## The band gap of GeSnSe2 (Pmc2_1) as a function of the number of layers

For GeSnSe2 (Pmc2_1), the goal is a band gap of 0.88 eV within 0.06 eV, and PBE calculations in GPAW are used to find the number of layers that achieves it. All structures had previously been relaxed with rVV10, a different method from the one used for the properties. Runs were possible at 1, 2, 3 and 5 layers and at no other settings, which limits the question to these points.

We begin at 1 layer, which yields 1.11 eV.

With the first run at a limit of the range and its value too high, the search could move in one direction only. It turned next to 2 layers, and the result was 0.84 eV.

The result falls within the tolerance, which ends the search after two runs.